# Locating the share of S replaced by Te at which Cd4SeS3 (Cm) reaches a set lattice parameter b

The aim is to find the share of S replaced by Te at which Cd4SeS3 (Cm) has a lattice parameter b of 4.50 Å, to within 0.02 Å. Calculations use PET-OMat-S in UPET. We can run the calculation at 0, 33.3, 66.7 and 100 %, but not at any other setting.

The search begins at 33.3 %, which gives 4.37 Å.

The first value is too low, and one point gives no direction. The run at 0 % returns 4.25 Å.

A linear estimate from the last two runs puts the target near 69 %. We run at 66.7 %, the closest available setting, and obtain 4.49 Å.

The result is close enough to 4.50 Å, and no further runs are needed.